We searched 11 crystals that contain vanadium for one with a formation energy of -0.561 eV/atom (within 0.040 eV/atom). Candidates were calculated one after another with SevenNet-0 in SevenNet. Earlier calculations had given the volume per atom for every candidate, as shown in the following table.

```
candidate	volume per atom (Å³)
V2GeC (R3m)	11.98
VIn2CS (P-6m2)	19.03
Li2VFeS4 (C2/m)	14.96
TaVCN (R3m)	10.14
HfV3CN3 (P4mm)	9.81
TiVSi2Ge2 (C2)	14.45
TiTaVN3 (P-6)	10.77
VCrCN (R3m)	8.74
Nb3V3Ga2 (R32)	15.66
VNiMo2Si2 (Pmma)	13.55
V2Mo (P6_3/mmc)	14.19
```

Earlier results for crystals that contain vanadium showed that those with a larger volume per atom mostly have a higher formation energy. This guided the choice of candidates.

First calculated was VIn2CS, with a formation energy of 0.266 eV/atom. The value was above the target. We moved to a smaller volume per atom and took VNiMo2Si2 (13.55 Å³), which gave -0.445 eV/atom. From a linear estimate through the last two results, the target lay near a volume per atom of 12.66 Å³. Of the candidates left, V2GeC came closest with 11.98 Å³. It gave -0.540 eV/atom. That matched the target of -0.561 eV/atom, and no further crystals were checked.